The question was which biaxial strain in the (001) plane brings the minimum direct gap of Ba2TiPbO6 (Amm2) to 1.414 eV, give or take 0.020 eV. I answered it with LAK runs in VASP. All crystal structures come from an earlier relaxation with r2SCAN. The calculations can only be done at -0.75, 0, +0.75 and +1.5 %, so those are the values to pick from.

I started at +1.5 %. That gave 1.298 eV.

The first run used a setting at one end of the range, and its value was too low. So only settings on one side are left. Next I tried +0.75 %. It gives 1.425 eV.

This lies within the tolerance of the target. The search took two runs.

Interpolating between runs, exactly 1.414 eV would be reached at about +0.815 %.